# Which of the crystals that contain mercury has the wanted Debye temperature

Our search covers 9 crystals that contain mercury. The target is a Debye temperature of 151 K with a tolerance of 3 K. Each step is one calculation with optB88-vdW in SIESTA 5.4.2.

Each candidate comes with a known mean atomic mass, as listed here.

```
candidate,structure,mean atomic mass (u)
HgTe,NiAs type,164.1
KHgCl3,cubic perovskite,69.2
Cd3HgSeS3,P3m1,89.1
RbHgBr3,cubic perovskite,105.2
HgF2,fluorite,79.5
CdHgS2,P3m1,94.3
HgTe,zinc blende,164.1
HgTe,P3_121,164.1
HgTe,wurtzite,164.1
```

For crystals that contain mercury, earlier results suggest a pattern. Where the mean atomic mass is higher, the Debye temperature is mostly lower. We let this guide the search. We begin with KHgCl3. Its Debye temperature comes out as 186 K. That is too high, so next we pick a crystal with a higher mean atomic mass: RbHgBr3, at 105.2 u. It gives 150 K. The result lies within the tolerance, so we have found the crystal we wanted after two runs.